This search looks among 9 crystals of space group C2/m for one whose Young's modulus equals 79 GPa, within 10 GPa. Candidates are calculated one after the other with PET-OMAD-S in UPET 0.3.1. The table below lists the formation energy of each candidate, taken from earlier calculations.

```
candidate,formation energy (eV/atom)
VW3Si6Ge2,-0.3543
Ge4Te2SeS,-0.1551
Zr5CN4,-1.7980
HfNb2C3,-0.7872
TiTa2Al9,-0.3477
Pt4SiGe,-0.5704
Ti5NbN6,-1.8357
Zr2HfTi3N6,-1.9052
Li2Au5,-0.2628
```

For crystals of space group C2/m, earlier results indicate that the Young's modulus is mostly lower where the formation energy is higher. The search uses this to decide which candidate to try.

1. The search begins with Ti5NbN6, which gives 388 GPa.
2. The last result exceeds the target, so Li2Au5 is calculated next, with a higher formation energy of -0.2628 eV/atom. It gives 79 GPa.

The search is complete after two runs, because this crystal matches the target within the tolerance.